Among 10 crystals that contain gallium, we look for a mean nearest-neighbour distance of 2.3662 Å. Anything within 0.0200 Å will do. The mean nearest-neighbour distance comes from PET-OMat-S+D3(BJ) calculations in UPET 0.3.1, done for one candidate after another.

To guide the choice, we use the mean atomic mass. It is known for all candidates, as listed below.

```
candidate,mean atomic mass (u)
AlGa4InSb6 (R3),96
AlGaInSb3 (P3m1),96
ScGa2InO6 (R3),40
Ga7Sb3As4 (R3m),82
Sc3Ga2N5 (R-3m),34
Ga6SeS5 (Cm),55
GaIn2Sb3 (Cc),111
GaIn3O6 (R3),51
Al2GaAs3 (P3m1),58
AlGaInSb3 (Cm),96
```

For crystals that contain gallium, past results show a trend. When the mean atomic mass is higher, the mean nearest-neighbour distance is mostly larger as well. We let this guide the search. First up: AlGa4InSb6. We get a mean nearest-neighbour distance of 2.6702 Å. Too high, so the next pick has a lower mean atomic mass. That is Al2GaAs3, at 58 u, and it comes out at 2.4549 Å. Fit a straight line to the last two points. The target falls at a mean atomic mass of roughly 42 u. We pick ScGa2InO6 (40 u), the nearest one left. We get 1.9880 Å. A linear estimate gives a mean atomic mass of about 55 u. We choose Ga6SeS5, whose mean atomic mass of 55 u is the closest remaining. The calculation gives 2.3580 Å. So this is the crystal that matches the target of 2.3662 Å. The search ends.